Which of 12 crystals that contain niobium has a density of 7.8 g/cm³, within 0.2 g/cm³? The search answers this by calculating one candidate at a time with PBEsol in VASP.

The mean atomic mass is known for all candidates. The table lists it.

```json
[
  {"candidate": "TaNb2W3C5 (Cm)", "mean atomic mass (u)": 88.9},
  {"candidate": "Ti2Ta2Nb2C3 (C2/m)", "mean atomic mass (u)": 75.5},
  {"candidate": "Ta2NbWGe8 (Pmmm)", "mean atomic mass (u)": 101.6},
  {"candidate": "Zr3HfNb2N6 (P3m1)", "mean atomic mass (u)": 60.2},
  {"candidate": "KScNb2O6 (Amm2)", "mean atomic mass (u)": 36.6},
  {"candidate": "Nb2CO (R-3m)", "mean atomic mass (u)": 53.5},
  {"candidate": "TaNbAl2O8 (Immm)", "mean atomic mass (u)": 38.0},
  {"candidate": "NbVN2 (P4/mmm)", "mean atomic mass (u)": 43.0},
  {"candidate": "ZrNbB4 (Immm)", "mean atomic mass (u)": 37.9},
  {"candidate": "TaNb5N6 (Amm2)", "mean atomic mass (u)": 60.8},
  {"candidate": "TaNb3CN3 (Pmm2)", "mean atomic mass (u)": 64.2},
  {"candidate": "Na2TaNbO6 (Fm-3m)", "mean atomic mass (u)": 41.6}
]
```

Within crystals that contain niobium, the density is mostly higher where the mean atomic mass is higher. This rule from earlier results directs the search.

Candidate 1 is ZrNbB4, with a density of 6.6 g/cm³.

The value is below the target. The next candidate should have a higher mean atomic mass. Nb2CO has 53.5 u, and it gives 7.9 g/cm³.

This is within the tolerance. This crystal is the one sought.